A target volume per atom among crystals that contain copper

Using VASP and PBE+U, the volume per atom of 11 crystals that contain copper is calculated one candidate at a time until a value of 18.4 Å³ within 0.3 Å³ is found. The table below lists the known mean atomic mass of each candidate.

| candidate | mean atomic mass (u) |
|---|---|
| K2MnCuF6 (P4mm) | 31.1 |
| VCuSb2O6 (P2_1/c) | 45.4 |
| Fe3Cu2SbO8 (R-3m) | 38.9 |
| FeCuSiO4 (Pnma) | 30.2 |
| Gd5Cu2Hg (I4/mcm) | 139.2 |
| MgVCuF6 (P-31c) | 28.1 |
| Cr3Cu2SbO8 (R-3m) | 38.1 |
| V3CrCuO10 (C2/m) | 28.6 |
| VCu2AgO4 (C2/c) | 43.7 |
| Na4CrCuF8 (P4/mmm) | 25.7 |
| EuAl4Cu (Cmcm) | 53.9 |

Among crystals that contain copper, a higher mean atomic mass has mostly gone with a larger volume per atom in earlier results. The choice of candidate is guided by this.

1. For Fe3Cu2SbO8, the first candidate, a volume per atom of 11.7 Å³ is obtained.
2. A higher mean atomic mass is sought because the last value is too low. The candidate VCuSb2O6 (45.4 u) is taken and gives 15.2 Å³.
3. As the last value lies below the target, EuAl4Cu, with a higher mean atomic mass of 53.9 u, follows. It yields 18.8 Å³.

In total, three runs were made. According to the results and the rule of the search, the mean atomic mass of the wanted crystal should lie between 45.4 u and 53.9 u. Since no untried candidate has a value in that range, the search is stopped. The nearest result was that of EuAl4Cu, 18.8 Å³.